### Finding the biaxial strain in the (001) plane that gives Zn4SiGeSn2N8 (P1) the wanted mean nearest-neighbour distance

We want the biaxial strain in the (001) plane at which Zn4SiGeSn2N8 (P1) has a mean nearest-neighbour distance of 1.905 Å, within 0.001 Å. The calculations for this are done with PBE in VASP. We can only run the calculations at the following settings: -3, -2, -1 and 0 %. Values in between are not available.

We start at 0 % and get 1.912 Å. The current result is too high. We can use what we know, namely that stretching a crystal usually moves its atoms apart, to pick -1 % as the next setting. It gives 1.905 Å. This falls within the tolerance, so the search is finished.